## On the estimated Vickers hardness of crystals that contain aluminium and the choice of a crystal with a set value

The question is which of 13 crystals that contain aluminium has an estimated Vickers hardness of 3.45 GPa, within 0.30 GPa. The estimated Vickers hardness is calculated with PET-OMat-S in UPET 0.3.1, one candidate at a time. The candidates and their mean nearest-neighbour distance, as known from earlier calculations, are set out below.

```
candidate      structure  mean nearest-neighbour distance (Å)
AlGa4As5              Cm                               2.4886
Al2Ga2SbAs3          R3m                               2.5240
Al2SbAs             Pmm2                               2.5481
AlGa2BP2N2            Pm                               1.8719
Al4PN3              Amm2                               1.9753
AlB2Sb3            I-4m2                               2.3879
AlGaIn2Sb2As2       Pmm2                               2.6197
Al5Ga3In2Sb10         Pm                               2.7092
AlGaInSb3           P3m1                               2.7367
Al3Ga4Sb7            R3m                               2.6917
Al6Sb3As2P          P3m1                               2.5333
Al4SbAs2P           Pmm2                               2.4872
AlGaIn2As2P2        Pmm2                               2.4794
```

The choice was guided by earlier results for crystals that contain aluminium, in which a larger mean nearest-neighbour distance usually accompanied a lower estimated Vickers hardness.

The search begins with Al2SbAs, which gives 5.03 GPa.

The result lies above the target, and the search moves to a larger mean nearest-neighbour distance. For Al3Ga4Sb7 (2.6917 Å) the calculation yields 4.34 GPa.

Since the value exceeds the target, the next candidate is AlGaInSb3, whose mean nearest-neighbour distance is larger at 2.7367 Å. Its result is 3.34 GPa.

Its result meets the target of 3.45 GPa within the tolerance, which identifies it as the crystal sought.